Finding the biaxial strain in the (111) plane at which CaS (rock salt) reaches a target mean nearest-neighbour distance

At which biaxial strain in the (111) plane does the mean nearest-neighbour distance of CaS (rock salt) reach 2.873 Å, within 0.002 Å? We answer this with PBE calculations in SIESTA. The available settings are -1.2, 0, +1.2 and +2.4 %. Runs at any other setting are not possible.

We begin with 0 % and obtain 2.859 Å. The last run gives a value that is too low. The next setting follows from the fact that stretching a crystal usually moves its atoms apart. It is +2.4 %, and it gives 2.889 Å. A straight line through the last two runs reaches the target at about +1.1 %. The nearest available setting is +1.2 %. It gives 2.874 Å. It is within the tolerance. So three runs were enough to reach the target.

The following table collects the runs described above. The first run made is at the top.

```
strain (%)	mean nearest-neighbour distance (Å)
0	2.859
2.4	2.889
1.2	2.874
```